We search 9 oxygen interstitials for one with a defect formation energy of 2.347 eV, within 0.200 eV. Each candidate is calculated separately with r2SCAN in the unnamed code.

Earlier calculations provide the following values of maximum shift of a host atom for the candidates.

```json
[
  {"candidate": "Ga3PO7", "crystal structure": "R3m", "defect": "O interstitial, cell of 34 atoms", "max. shift of a host atom (Å)": 0.66},
  {"candidate": "ThNa2F6", "crystal structure": "P-62m", "defect": "O interstitial, cell of 28 atoms", "max. shift of a host atom (Å)": 0.94},
  {"candidate": "Ta4Nb4CN3", "crystal structure": "P3m1", "defect": "O interstitial, cell of 49 atoms", "max. shift of a host atom (Å)": 0.10},
  {"candidate": "Si2Ge3Sn", "crystal structure": "P3m1", "defect": "O interstitial, cell of 25 atoms", "max. shift of a host atom (Å)": 0.44},
  {"candidate": "BPO4", "crystal structure": "I-4", "defect": "O interstitial, cell of 49 atoms", "max. shift of a host atom (Å)": 0.72},
  {"candidate": "MgTiTa2O8", "crystal structure": "P2", "defect": "O interstitial, cell of 25 atoms", "max. shift of a host atom (Å)": 0.59},
  {"candidate": "ZrTiN2", "crystal structure": "P4/mmm", "defect": "O interstitial, cell of 33 atoms", "max. shift of a host atom (Å)": 0.56},
  {"candidate": "MgIn2S4", "crystal structure": "spinel", "defect": "O interstitial, cell of 29 atoms", "max. shift of a host atom (Å)": 0.50},
  {"candidate": "Sr3GeO5", "crystal structure": "P-43m", "defect": "O interstitial, cell of 37 atoms", "max. shift of a host atom (Å)": 0.14}
]
```

Among oxygen interstitials, maximum shift of a host atom and defect formation energy mostly rise together: a larger maximum shift of a host atom tends to mean a higher defect formation energy. This guides our choice.

First candidate: the O interstitial in Ta4Nb4CN3, with -2.757 eV. That falls short. A larger maximum shift of a host atom should help, so we take the O interstitial in Ga3PO7 with 0.66 Å. It yields 2.321 eV. The result meets the target of 2.347 eV, so this is our crystal.